# Search over biaxial strain in the (001) plane for a set density of In8CuAg3 (C222)

The question is which biaxial strain in the (001) plane brings the density of In8CuAg3 (C222) to 8.373 g/cm³, within 0.020 g/cm³. Calculations with PBE in VASP answer it. The available settings are -4.5, -3, -1.5 and 0 %. No others can be run.

At 0 %, the first result is 7.996 g/cm³.

So far the result is too low. Since stretching a crystal usually lowers its density, the next setting is -1.5 %. It gave 8.184 g/cm³.

A straight line through the last two runs reaches the target near -3.0 %. The nearest available setting is -3 %. It gives 8.363 g/cm³.

The result lies within the tolerance. No further runs are needed.